A crystal of required longitudinal speed of sound, sought among crystals of space group P-62m

This entry seeks a crystal with a longitudinal speed of sound of 4.67 km/s, within 0.10 km/s, among 12 crystals of space group P-62m. Each candidate is calculated in turn with PET-OMat-S, using UPET. The mean nearest-neighbour distance of each candidate is known from earlier calculations and is listed below.

```
candidate    mean nearest-neighbour distance (Å)
NbMnB                                       2.29
LiRuP                                       2.40
ZrHfAl2Ni2                                  2.57
MnFeSb                                      2.59
TiMoSi                                      2.56
TiWGe                                       2.61
YAlPt                                       2.78
Ta6NiGe2                                    2.62
Fe6SiSn2                                    2.41
HfTiTe2                                     2.85
Nb3Co3SiGe2                                 2.47
NbRuB                                       2.37
```

For crystals of space group P-62m, earlier calculations indicate that the longitudinal speed of sound is mostly lower where the mean nearest-neighbour distance is larger. The selection of candidates follows this trend.

1. The search begins with ZrHfAl2Ni2, which gives 5.25 km/s.
2. With the result above the target, Ta6NiGe2 follows, having a mean nearest-neighbour distance of 2.62 Å, which is larger. Its result is 4.61 km/s.

With the target of 4.67 km/s met within the tolerance, the search ends here, after two runs, with this crystal.